### Which of the crystals that contain niobium has the wanted maximum zone-centre phonon frequency without LO shift?

Which of 10 crystals that contain niobium has a maximum zone-centre phonon frequency without LO shift of 752 cm⁻¹, within 20 cm⁻¹? To answer this, we calculate the maximum zone-centre phonon frequency without LO shift with WC in SIESTA 5.4.2, one candidate at a time. For each candidate, the mean nearest-neighbour distance is known from earlier calculations:

| candidate | structure | mean nearest-neighbour distance (Å) |
|---|---|---|
| NbMo4 | Fmmm | 2.71 |
| NbAlO4 | P2/c | 1.90 |
| NbMnAlCo | F-43m | 2.56 |
| KLiNb2O6 | R3 | 2.00 |
| Sr2NbPbO6 | P4/mmm | 2.21 |
| Nb3V3Sn2 | R32 | 2.63 |
| Ta3Nb | Cmmm | 2.84 |
| Nb2S5 | I4/mmm | 2.32 |
| TaNbAl6 | Cmmm | 2.71 |
| LiNbO3 | R-3 | 1.94 |

Among crystals that contain niobium, earlier results show a general pattern: where the mean nearest-neighbour distance is larger, the maximum zone-centre phonon frequency without LO shift is mostly lower. This helps guide the search.

Our first choice is Ta3Nb, and its maximum zone-centre phonon frequency without LO shift turns out to be 165 cm⁻¹. That is too low, so the next candidate should have a smaller mean nearest-neighbour distance: KLiNb2O6, at 2.00 Å. It gives 905 cm⁻¹. A straight line through the last two results puts the target at a mean nearest-neighbour distance of about 2.17 Å. Of the remaining candidates, Sr2NbPbO6 comes nearest, with 2.21 Å, and gives 741 cm⁻¹. Since the result lies within the tolerance of the target, this is the crystal we were searching for.